The question is which pressure brings the lattice parameter a of CaTi2PbO6 (P4/mmm) to 3.8958 Å, within 0.0020 Å. It is answered with PBE in SIESTA. Values are available at 0, 1.5, 3 and 4.5 GPa. Other settings have no entries.

The search begins at 0 GPa, with a result of 3.9286 Å.

Because pressure usually shortens the lattice parameters, a value that is too high calls for a move to 3 GPa. The run with 3 GPa gives 3.9074 Å.

Drawing a straight line through the last two results puts the target near 4.6 GPa. The closest setting we can use is 4.5 GPa. The result is 3.8971 Å.

This is close enough to 3.8958 Å. The search is complete.